**Setting the lattice parameter b of GaB3P2N2 (Amm2) by varying the pressure**

In this section I look for the pressure that brings the lattice parameter b of GaB3P2N2 (Amm2) to 6.095 Å, within 0.004 Å, with calculations done in Quantum ESPRESSO at the PBEsol level. Only the settings 0, 1.5, 3 and 4.5 GPa were available for the runs.

I started with a run at 0 GPa, which gives 6.120 Å. It is known that pressure usually shortens the lattice parameters. As the current value was too high, this pointed towards 1.5 GPa, and that run returned 6.095 Å. This is close enough to the target of 6.095 Å, so the search ended after two runs.